Target: a mean nearest-neighbour distance of 2.1266 Å for BaAlSiH (P3m1), within 0.0010 Å. The biaxial strain in the (0001) plane is varied, and each run is calculated with PET-MAD-S 1.6 in UPET 0.3.1. Results can be obtained for -2.4, -1.6, -0.8 and 0 %, but not for intermediate or other settings.

The first run, at 0 %, gives 2.1415 Å. The value so far is too high. Since stretching a crystal usually moves its atoms apart, the next setting is -0.8 %, which gives 2.1337 Å. A straight line through the two latest results meets the target near -1.53 %, so -1.6 % is run next. It gives 2.1260 Å. This is within tolerance of the target, 2.1266 Å, and the search ends after three runs.

All runs so far, in chronological order:

| strain (%) | mean nearest-neighbour distance (Å) |
|---|---|
| 0 | 2.1415 |
| -0.8 | 2.1337 |
| -1.6 | 2.1260 |